At which strain along [001] under uniaxial stress does the volume per atom of Sr2HfFeO6 (Fm-3m) reach 13.101 Å³, within 0.010 Å³? We answer this with MACE-MPA-0 calculations in MACE. The available runs cover -2, -1, 0, +1 and +2 %, and no other settings.

We start at 0 % and get 13.060 Å³. At this point the result is too low, and stretching a crystal usually gives it more volume. The search therefore continues with +2 %, which yields 13.147 Å³. The linear estimate from the last two runs is about +0.9 %. Of the available settings, +1 % is nearest. It gives 13.104 Å³. That is close enough to the target of 13.101 Å³, and we stop after three runs.